## Tuning the minimum direct gap of Sc3GaO6 (R3) through the pressure

The aim of this part of the work was to locate the pressure for which the minimum direct gap of Sc3GaO6 (R3) equals 7.35 eV within a tolerance of 0.01 eV. The calculations were carried out with PBE0 in VASP. Prior to these calculations, the crystal structures were relaxed with LDA. Since runs are possible only at 0, 4, 8 and 12 GPa, the answer is restricted to these values.

At 12 GPa, the initial run gives 7.41 eV. With the first run at the edge of the range giving too high a value, the search could continue in one direction only, and the run at 8 GPa then gave 7.35 eV. The result is thus within the tolerance, and the search concluded after two runs in total.